To find the biaxial strain in the (0001) plane for which the density of KCu4As2 (R-3m) is 5.699 g/cm³ (within 0.020 g/cm³), I ran a series of PBE calculations in GPAW. Only -1.5, 0, +1.5 and +3 % can be used as settings.

A first run at +3 % results in 5.417 g/cm³. At this point the result was too low. It is known that stretching a crystal usually lowers its density, so the next run used 0 % and gave 5.654 g/cm³. The change was in the right direction but too small. Going further, to -1.5 %, gives 5.775 g/cm³. I could not find a setting within the tolerance. The target of 5.699 g/cm³ falls between the results for the adjacent settings -1.5 % and 0 %. The nearest result is that of 0 %, 5.654 g/cm³. Linear interpolation between the two gives an estimate of about -0.6 % for the target.